# Mean nearest-neighbour distance among crystals of space group C2/m

Which of 15 crystals of space group C2/m has a mean nearest-neighbour distance of 2.384 Å, within 0.050 Å? The mean nearest-neighbour distance is calculated with RPBE in SIESTA, one candidate at a time. The mean atomic mass of each candidate, known beforehand, is listed here.

```
candidate	mean atomic mass (u)
Mg3ZnO4	25.29
Al2Cu3	48.92
HfTi2N3	52.71
Bi	208.98
Pb2BiPS6	84.67
TaMo7	106.57
BaNi2As2	80.91
Zr3HfC4	62.53
Pd3Sb2Se2	102.96
Al5NiCu2Rh2	52.65
Sc3Al2N5	25.89
Ba2LaNbO6	60.25
ScAlO3	23.99
Pb2BiSbS6	93.75
In	114.82
```

For crystals of space group C2/m, earlier results indicate that the mean nearest-neighbour distance is mostly larger where the mean atomic mass is higher. The choice of candidates follows this trend.

The search begins with Pb2BiSbS6, which gives 2.694 Å. Above target, so the search moves to Ba2LaNbO6, with a lower mean atomic mass (60.25 u), and obtains 2.218 Å. The last two results, on a straight line, place the target near a mean atomic mass of 71.93 u. We take BaNi2As2, the closest of the rest at 80.91 u, and obtain 2.623 Å. From a straight line through the last two points, the target lies at a mean atomic mass of about 68.72 u, so Zr3HfC4, the nearest remaining candidate at 62.53 u, is next and gives 2.353 Å. This is the crystal the search was looking for.